## Which value of the strain along [110] under uniaxial stress gives SiC (zinc blende) the required Debye temperature

In this exercise we ask at which strain along [110] under uniaxial stress the Debye temperature of SiC (zinc blende) reaches 1150.2 K, within 0.7 K. We answer it with PBEsol calculations in Quantum ESPRESSO 7.5. Only the settings -2, -1, 0, +1 and +2 % are open to us, so we work with these.

The first run, at 0 %, gives 1146.7 K. That is too low. From one run we cannot tell which way to go, so we try -2 % next. It gives 1152.0 K. Drawing a straight line through the last two points, we expect the target near -1.3 %. We run the closest setting, -1 %, and get 1149.8 K. The result falls within the tolerance, so the search is finished after three runs.